# Tuning the density of NaInI2O6 (Pc) by biaxial strain in the (001) plane

This page records a search for the biaxial strain in the (001) plane that brings the density of NaInI2O6 (Pc) to 3.712 g/cm³ (tolerance 0.007 g/cm³), using PBEsol as implemented in VASP. The available settings are limited to -1.5, -0.75, 0, +0.75 and +1.5 %.

The search begins at 0 %, where the result is 3.769 g/cm³. So far the value is too high. It is known that stretching a crystal usually lowers its density. The search therefore continues with +0.75 %, and the result is 3.742 g/cm³. The last two runs, joined by a straight line, point to approximately +1.58 %. At +1.5 %, the closest available setting, the value is 3.711 g/cm³. The tolerance is satisfied with this run, which concludes the search after three runs.